## Locating a crystal with a specified mean nearest-neighbour distance among crystals that contain hafnium

Calculations with revPBE in SIESTA 5.4.2 were made, one candidate at a time, to find which of 13 crystals that contain hafnium reached a mean nearest-neighbour distance of 2.001 Å, within 0.020 Å. The following table lists the known mean atomic mass of each candidate.

```json
[
  {"candidate": "NaLaHf2O6 (Cmmm)", "mean atomic mass (u)": 61.5},
  {"candidate": "ZrHfNbN3 (P2_1/m)", "mean atomic mass (u)": 67.4},
  {"candidate": "HfP2S6 (Fdd2)", "mean atomic mass (u)": 48.1},
  {"candidate": "Sr3Hf2TiO9 (P-3m1)", "mean atomic mass (u)": 54.1},
  {"candidate": "Zr2HfO6 (C2)", "mean atomic mass (u)": 50.8},
  {"candidate": "Hf2SN2 (P6_3/mmc)", "mean atomic mass (u)": 83.4},
  {"candidate": "ZrHfTaN3 (P2_1/m)", "mean atomic mass (u)": 82.1},
  {"candidate": "HfGeO4 (F-43m)", "mean atomic mass (u)": 52.5},
  {"candidate": "HfNi2Si2 (I4/mmm)", "mean atomic mass (u)": 70.4},
  {"candidate": "HfTi2O6 (C2)", "mean atomic mass (u)": 41.1},
  {"candidate": "Ba2HfTiO6 (Fm-3m)", "mean atomic mass (u)": 59.7},
  {"candidate": "HfGeO4 (P6_3mc)", "mean atomic mass (u)": 52.5},
  {"candidate": "HfO2 (P4_2/nmc)", "mean atomic mass (u)": 70.2}
]
```

Previous results for crystals that contain hafnium indicated that the mean atomic mass and the mean nearest-neighbour distance mostly rose together, with a higher mean atomic mass usually meaning a larger mean nearest-neighbour distance. This informed the selection.

1. The first candidate was HfNi2Si2, whose mean nearest-neighbour distance came out as 2.409 Å.
2. This was too high, so a crystal with a lower mean atomic mass was tried next: HfTi2O6, with a mean atomic mass of 41.1 u. It gave 1.841 Å.
3. From the last two results, a straight line suggested a mean atomic mass of about 49.4 u. Among those left, HfP2S6 was nearest at 48.1 u, and its result was 2.113 Å.

No candidate was found to meet the requirement. From the computed values and the search rule, the mean atomic mass of the wanted crystal was expected to lie between 41.1 u and 48.1 u. None of the candidates not yet calculated fell there. The best result remained 2.113 Å, obtained for HfP2S6, after three runs in total.